### Searching films that contain zinc for a target work function

Among 10 films that contain zinc, one with a work function of 4.12 eV (tolerance 0.05 eV) is wanted. Candidates are calculated singly with PBEsol in Quantum ESPRESSO 7.5. Known values of mean nearest-neighbour distance from earlier calculations are collected here for all candidates.

```
candidate          crystal structure                     film  mean nearest-neighbour distance (Å)
ZnPt3(111)                Cu3Au type                    8.9 Å                                2.701
Mg3Zn2O5(100)                   C2/m                   17.3 Å                                2.035
Zr4ZnPt(100)                    C2/m                   21.7 Å                                2.826
ZnAl4Ag2Pd(010)                 Amm2                    5.9 Å                                2.527
ZnPbPN(11-20)                   P3m1                    5.7 Å                                2.102
Sc2ZnPb(110)                  P4/mmm                    4.9 Å                                2.818
Mg3Zn2CdO6(10-10)                  –  10 Å, Cd at the surface                                2.062
LaZnNi(10-10)                  P-62m                   18.5 Å                                2.677
ZnCu(110)                  CsCl type                    6.2 Å                                2.496
Zn2InCdPt4(110)                    –   8 Å, In at the surface                                2.656
```

In earlier results for films that contain zinc, the work function is mostly smaller where the mean nearest-neighbour distance is larger. The search relies on this within these crystals. For Mg3Zn2O5(100), the first candidate, the calculated work function is 5.19 eV. The result is above the target. We move to a larger mean nearest-neighbour distance and try ZnCu(110) (2.496 Å), which gives 4.68 eV. Above the target, so the search turns to a larger mean nearest-neighbour distance. ZnPt3(111), at 2.701 Å, yields 5.33 eV. This runs against the rule of thumb. The result for ZnPt3(111) lies further from the target, so the mean nearest-neighbour distance does not tell the whole story. Since the value is too high, we choose Zr4ZnPt(100), whose mean nearest-neighbour distance is larger at 2.826 Å. The result is 4.14 eV. This is the crystal the search was looking for.